Exercise: at which biaxial strain in the (001) plane does the maximum zone-centre phonon frequency without LO shift of AlPS4 (P-42c) reach 568 cm⁻¹, within 1 cm⁻¹? Calculations with PBE+D3(BJ) in VASP answer this. The available settings are limited to 0, +1, +2 and +3 %.

Run 1, at 0 %, gives 583 cm⁻¹. An end setting was used first and its value is too high. Only one side is left to search, and +1 % comes next, with 578 cm⁻¹. Drawing a straight line through the last two points puts the target near +3.0 %. We run the nearest setting, +3 %, and get 568 cm⁻¹. This lies within the tolerance, so the search ends after three runs.